Our question: at what strain along [010] under uniaxial stress does the density of ZrS3 (P2_1/m) reach 4.00 g/cm³, within 0.01 g/cm³? We answer it with HSE06+D3(BJ) calculations in the unnamed plane-wave code. Keep in mind that we cannot pick any setting we like. Runs exist for -3, -1.5, 0, +1.5 and +3 % and nothing else.

The first run is at 0 %. It gives 3.94 g/cm³. We are too low at the moment. Recall that stretching a crystal usually lowers its density. This points us to −3 %, which gives 4.00 g/cm³. This is within the tolerance, and the search ends. In total we made two runs.